### Search over the thickness of a film with (11-20) faces for a target density of states near the Fermi level in NbWMo (P3m1)

We determine the thickness of a film with (11-20) faces at which the density of states near the Fermi level of NbWMo (P3m1) reaches 1.140 states/eV per atom within 0.020 states/eV per atom, using PBEsol calculations in VASP. Calculations are available only at the following settings: 4.5, 6.7, 9 and 11.2 Å.

An initial run at 6.7 Å gives 0.981 states/eV per atom.

The value falls short of the target, and the direction of change is not yet known. A run at 11.2 Å gives 0.707 states/eV per atom.

Since the previous step increased the deviation, the next setting is 4.5 Å, on the other side, with 1.138 states/eV per atom.

This agrees with the target within the tolerance. The search ends after three runs.